Target: a formation energy of -1.073 eV/atom (within 0.080 eV/atom) among 10 crystals that contain aluminium. Candidates are calculated one at a time with LDA using CP2K 2026.2.

Known values of mean atomic mass for all candidates:

| candidate | structure | mean atomic mass (u) |
|---|---|---|
| AlAs | rock salt | 51 |
| GaAl3As4 | P-43m | 56 |
| Al8CoNi3 | C2/m | 38 |
| Al4Sb3As | P-43m | 69 |
| Al2GaNi2 | P3m1 | 48 |
| Al2SnPbO6 | I-42m | 48 |
| Sc5AlN6 | P31m | 28 |
| AlGa2N3 | P3m1 | 35 |
| AlIn3Sb3N | R3m | 94 |
| AlGe | Cmmm | 50 |

Within crystals that contain aluminium, earlier data link a higher mean atomic mass with a higher formation energy in most cases. This guides the choice, and the rule is not applied beyond crystals that contain aluminium. The search begins with AlAs, whose formation energy comes out at -0.275 eV/atom. The next candidate, AlGa2N3, has a lower mean atomic mass of 35 u and gives -1.125 eV/atom. This crystal is the one that was looked for. No further candidates are checked.